Finding the pressure that gives Lu2Sc2Si3 (P-6m2) a chosen volume per atom

The aim is to set the pressure so that Lu2Sc2Si3 (P-6m2) reaches a volume per atom of 23.8 Å³, to within 0.1 Å³. Calculations with PBEsol in VASP 6.6.1 are used for this. We can only run the calculations at 0, 2, 4, 6 and 8 GPa.

We start at 4 GPa. The result is 23.2 Å³. So far the value is too low. Since pressure lowers the volume per atom, the search moves to 0 GPa. The result is 24.5 Å³. On a straight line through the last two results, the target lies at about 2.2 GPa. At 2 GPa, the nearest available setting, we get 23.8 Å³. The target is met, so the search finishes.

The table below lists every run described above, in the order in which they were made.

```
pressure (GPa)  volume per atom (Å³)
4                               23.2
0                               24.5
2                               23.8
```